## Target band gap of AlGaO3 (R3c): scan over biaxial strain in the (0001) plane

We searched for the biaxial strain in the (0001) plane that brought the band gap of AlGaO3 (R3c) to 5.86 eV, within 0.04 eV, using PBE0@PBE calculations in GPAW. All structures used here had first been relaxed with PBEsol. Runs could be carried out only at -1.2, 0, +1.2 and +2.4 %.

We started at 0 %, which gave 6.42 eV. Because the value was too high and one run could not tell the direction, the next run was placed at +2.4 %. It gave 5.87 eV. This met the requirement, and no further runs were made.